Finding the biaxial strain in the (001) plane at which CaLiN (Pnma) attains a target volume per atom

The question here is at which biaxial strain in the (001) plane the volume per atom of CaLiN (Pnma) reaches 14.19 Å³, within 0.04 Å³. I answered it with PET-OMat-S calculations in UPET 0.3.1. Only a fixed set of settings could be run, namely -2, -1, 0, +1 and +2 %.

A first run at -2 % resulted in 13.99 Å³.

It is known that stretching a crystal usually gives it more volume. Because the current value was too low, this pointed to 0 % as the next setting, and the run there gave 14.36 Å³.

A linear estimate from the last two results puts the target near -0.9 %. I used the closest available setting, -1 %, which gave 14.17 Å³.

With this value inside the tolerance, I ended the search, having made three runs.

For reference, every run mentioned in this article appears in the table below, in the sequence in which it was made.

```
strain (%),volume per atom (Å³)
-2,13.99
0,14.36
-1,14.17
```